In this exercise we look among 11 crystals of space group P4/mmm for one with a maximum zone-centre phonon frequency without LO shift of 317.1 cm⁻¹, within 20.0 cm⁻¹. The maximum zone-centre phonon frequency without LO shift is calculated for one candidate at a time with HSE06 in the unnamed plane-wave code. Before starting, we gather the volume per atom of each candidate from earlier calculations in the following table.

| candidate | volume per atom (Å³) |
|---|---|
| Y3Zn2Au | 23.06 |
| Ti2AlW | 16.05 |
| Al4CoNi3 | 11.84 |
| In2Rh | 21.02 |
| Ba6SiGeO2 | 30.87 |
| HfTi2NbN4 | 10.31 |
| Nb5WMo4 | 16.48 |
| InPd2Sn | 18.61 |
| NbMoSi4 | 13.86 |
| BaNaZr2O6 | 14.47 |
| ScZnAu6 | 17.51 |

We can guide the search with a trend seen in earlier results for crystals of space group P4/mmm: where the volume per atom is larger, the maximum zone-centre phonon frequency without LO shift is mostly lower.

As a first candidate we take NbMoSi4, which gives 423.9 cm⁻¹. The result lies above the target. Following the rule of thumb, we pick a crystal whose volume per atom is larger, namely ScZnAu6 (17.51 Å³), and obtain 199.8 cm⁻¹. A straight line through the last two results puts the target at a volume per atom of about 15.60 Å³. Of the candidates left, Ti2AlW is closest, at 16.05 Å³. It gives 318.4 cm⁻¹. With this result the search is over, because this crystal is the one being sought.